The aim is the biaxial strain in the (111) plane giving CdF2 (fluorite) a density of 6.094 g/cm³, within 0.007 g/cm³, found by PET-OMat-S calculations in UPET. The computed data cover only the settings -2, -1, 0, +1 and +2 %.

The search starts at 0 %, with 6.034 g/cm³. With the current value too low, the search moves to -2 %, because stretching a crystal usually lowers its density. This setting gives 6.093 g/cm³. This meets the target of 6.094 g/cm³: at -2 % the value is 6.093 g/cm³, after two runs.